# Search over biaxial strain in the (0001) plane for a given density in Si3Sn (P3m1)

Calculations with PBEsol in CP2K serve to determine the biaxial strain in the (0001) plane at which Si3Sn (P3m1) reaches a density of 3.65 g/cm³, within 0.01 g/cm³. The accessible settings are limited to -2, -1, 0, +1 and +2 %, and no intermediate values can be run.

The first run, at 0 %, gives 3.54 g/cm³. So far the result is too low, and stretching a crystal usually lowers its density. This points to -2 % as the next setting, which yields 3.65 g/cm³. With 3.65 g/cm³, the run at -2 % meets the target. In total, two runs were made.